Finding a crystal with a given minimum direct gap among crystals of three elements

In this example we search among 11 crystals of three elements. The goal is a minimum direct gap of 1.60 eV, within 0.10 eV. We run TASK calculations in GPAW 26.7.0, one candidate after another. The structures used here were not relaxed with the same method. They were relaxed beforehand with r2SCAN.

Before starting, look at the mean atomic mass. The table gives it for all candidates.

| candidate | structure | mean atomic mass (u) |
|---|---|---|
| In2AsP | P3m1 | 83.9 |
| ZrTeO | P4/nmm | 78.3 |
| Be4Te3Se | P-4m2 | 62.2 |
| AgInTe2 | I-42d | 119.5 |
| CsPbI3 | P4/mbm | 144.2 |
| HfGeO4 | P4/nbm | 52.5 |
| Al6AsN5 | P31m | 25.6 |
| InCuSe2 | I-42d | 84.1 |
| NaNbO3 | cubic perovskite | 32.8 |
| In4SbP3 | P-43m | 84.2 |
| HfSi3O8 | P2/m | 32.6 |

The mean atomic mass is a good guide here. For crystals of three elements, earlier results show that a higher mean atomic mass mostly means a smaller minimum direct gap. We choose candidates with this in mind.

We start with NaNbO3. The calculation gives 3.25 eV. The value lies above the target. The next candidate should have a higher mean atomic mass. ZrTeO has 78.3 u, and it gives 1.58 eV. Here we have found the crystal we were looking for. No more candidates need checking.